For ZrHfSi2O8 (I-4m2), the biaxial strain in the (001) plane was sought at which the minimum direct gap equals 4.952 eV, within 0.030 eV. The answer was obtained from PBEsol calculations in GPAW. No runs can be made at settings other than 0, +1.5, +3 and +4.5 %.

First, a run at 0 % was made, giving 5.146 eV. Since the first run already used an extreme setting and its value came out too high, the search could only continue in one direction. The next run was made at +3 %, which gave 4.755 eV. The last two runs, joined by a straight line, reach the target at about +1.5 %. The run at +1.5 %, the nearest available setting, gave 4.949 eV. This agrees with the target of 4.952 eV within the tolerance. In total, three runs were made.